Searching crystals of space group Pmmm for a chosen density

The question is which of 14 crystals of space group Pmmm has a density of 1.94 g/cm³, within 0.30 g/cm³. The density is calculated for one candidate at a time with WC in SIESTA 5.4.2. The mean atomic mass of each candidate is already known. The table lists it.

| candidate | mean atomic mass (u) |
|---|---|
| ZrTiSi2 | 48.82 |
| FeNi3 | 57.98 |
| MnFe2Ni8Pd | 61.88 |
| NiCuO2 | 38.56 |
| TiTa3C4 | 79.85 |
| ZrTi2TaSi4 | 60.03 |
| Na6TeC | 34.69 |
| LiTa2Au | 141.45 |
| Hf2TiGeO8 | 50.46 |
| MnFe2Ni8Pt | 69.27 |
| Ti2CdPb | 103.84 |
| ZrVPd2Si4 | 58.42 |
| MoSnO4F2 | 39.58 |
| MnFeCoNi | 57.10 |

This search draws on earlier results for crystals of space group Pmmm. In those, the density was mostly higher when the mean atomic mass was higher. The next candidate is chosen accordingly. First, MnFeCoNi is calculated. It gives 9.00 g/cm³. The target is lower. Hence Na6TeC is tried, whose mean atomic mass is lower at 34.69 u. Its value is 1.81 g/cm³. This result meets the target of 1.94 g/cm³. The search ends with this crystal.